The task is to find the pressure at which NbN (WC type) has a mean nearest-neighbour distance of 2.225 Å, within 0.001 Å. I use PBE in CP2K 2026.2 for the calculations. You can choose among 0, 4, 8 and 12 GPa, since these are the settings at which runs can be done.

I start at 4 GPa and get 2.234 Å.

The value so far is too high. Since pressure usually brings the atoms closer together, I know which side to search on, and I try 12 GPa next. It gives 2.217 Å.

Drawing a straight line through the last two results, I expect the target near 8.2 GPa. I run the closest available setting, 8 GPa, and get 2.225 Å.

This is within the tolerance of the target, so I stop here after three runs.